# Pressure and the shear modulus of AlRu (CsCl type)

The aim is to find the pressure for which AlRu (CsCl type) has a shear modulus of 121.68 GPa, to within 1.00 GPa. Calculations with PBEsol, carried out in VASP, serve this purpose. Calculations can be performed only at the following settings: 0, 3, 6 and 12 GPa.

The search begins at 0 GPa, where the result is 116.53 GPa.

Because the initial run employed an extreme setting and its result fell short of the target, the search can continue in one direction only. The setting 3 GPa is taken next and yields 121.43 GPa. The target is thereby reached within the tolerance, and the search closes after two runs.